For SiC (wurtzite), the thickness of a hydrogen-capped film with (10-10) faces is sought at which the minimum direct gap equals 5.010 eV within 0.020 eV. The search uses GLLB-SC as implemented in GPAW. Note on method: the structures were relaxed with r2SCAN ahead of, and independently of, the calculations reported here. The available runs are restricted to 8, 10.7, 13.3 and 16 Å.

The search begins at 10.7 Å, where the value is 4.781 eV. The value is too low. With only one point there is no indication of direction, so a second run follows at 13.3 Å, giving 4.653 eV. Since the value moved further from the target, the next run goes the other way, to 8 Å. The result is 5.019 eV. That lies within tolerance of the target of 5.010 eV, and the search stops after three runs.